Here there are 13 films with (11-20) faces, and the goal is the one whose surface energy comes to 1.7 J/m², within 0.1 J/m². Each candidate is calculated separately with MACE-MPA-0, using MACE 0.3.16. To start with, this is the mean nearest-neighbour distance of each candidate from earlier calculations:

| candidate | crystal structure | film | mean nearest-neighbour distance (Å) |
|---|---|---|---|
| NiS(11-20) | R3m | 4.7 Å | 2.1721 |
| Sc2CO(11-20) | P-6m2 | 3.8 Å | 2.0985 |
| Cs6IClO2(11-20) | P-6m2 | 8.1 Å | 3.0155 |
| Ga3AlN4(11-20) | P3m1 | 6.4 Å | 1.8751 |
| CdZnS2(11-20) | R3m | 6.0 Å | 2.3668 |
| ZnAlAsSe(11-20) | R3m | 4.0 Å | 2.4080 |
| CdCu2Sn(11-20) | P-6m2 | 8.4 Å | 2.5993 |
| Al4GaP5(11-20) | R3m | 7.8 Å | 2.3352 |
| SrMgTeSe(11-20) | R3m | 8.7 Å | 2.7601 |
| GaIn4Sb3As2(11-20) | R3m | 6.7 Å | 2.6899 |
| LuYO3(11-20) | P3m1 | 5.5 Å | 2.1329 |
| SiPbC2(11-20) | R3m | 8.5 Å | 1.9661 |
| Si3GeSn2C4(11-20) | R3m | 6.8 Å | 1.9928 |

We lean on earlier results for films with (11-20) faces here, which show that those with a larger mean nearest-neighbour distance mostly have a lower surface energy.

Our first pick is NiS(11-20). It comes out at 0.6 J/m².

The value is too low. The next choice is therefore Ga3AlN4(11-20), which has a smaller mean nearest-neighbour distance of 1.8751 Å, and its result is 1.7 J/m².

So this is the crystal we were looking for.